The share of In replaced by Al at which ScInN2 (Cm) reaches a target volume per atom

We want to find the share of In replaced by Al at which the volume per atom of ScInN2 (Cm) reaches 10.45 Å³, within 0.10 Å³. We answer this with calculations using PBEsol in VASP 6.6.1. Only the following settings are possible for the runs: 0, 33.3, 66.7 and 100 %.

The first result, at 0 %, is 11.91 Å³. The search started at one end of the range, and the result was too high. That leaves only the settings on one side. I chose 33.3 % for the next run. The result was 11.26 Å³.

Fitting a straight line to the last two runs, we expect the target at about 75 %. We run at 66.7 %, as close as we can get. The result is 10.50 Å³. This is within the tolerance of the target, so the search ends.